Formation energy across crystals of space group R3m that contain sulfur: finding a suitable candidate

This search covers 8 crystals of space group R3m that contain sulfur. The goal is a formation energy of -0.4662 eV/atom within 0.0200 eV/atom, and candidates are calculated one after another using LDA in VASP 6.6.1. The table below lists the mean nearest-neighbour distance of each candidate, taken from earlier calculations.

| candidate | mean nearest-neighbour distance (Å) |
|---|---|
| Bi2Sb2Te2Se3S | 2.839 |
| In2SiS | 2.550 |
| AlAgSeS | 2.301 |
| WSeS | 2.434 |
| Zn3BeHg3S7 | 2.300 |
| Sn4SeS7 | 2.568 |
| BePbS2 | 2.270 |
| Cd2Sn2Se3S | 2.806 |

We rely on a trend seen earlier for crystals of space group R3m that contain sulfur: where the mean nearest-neighbour distance is larger, the formation energy is mostly higher as well. This helps decide which candidate comes next. Run 1: Zn3BeHg3S7, giving -0.5864 eV/atom. That is below the target, so the next candidate should have a larger mean nearest-neighbour distance: AlAgSeS, whose mean nearest-neighbour distance is 2.301 Å. It gives -0.5749 eV/atom. To bring the value up toward the target, we try a larger mean nearest-neighbour distance. WSeS, at 2.434 Å, gives -0.8024 eV/atom. The rule of thumb failed for WSeS, whose result moved away from the target. Mean nearest-neighbour distance is only part of the picture, and the search goes on. Since the value is too low, the next choice is Cd2Sn2Se3S, whose mean nearest-neighbour distance of 2.806 Å is larger. It yields -0.4610 eV/atom. This crystal falls within the tolerance of the target, so the search ends with it.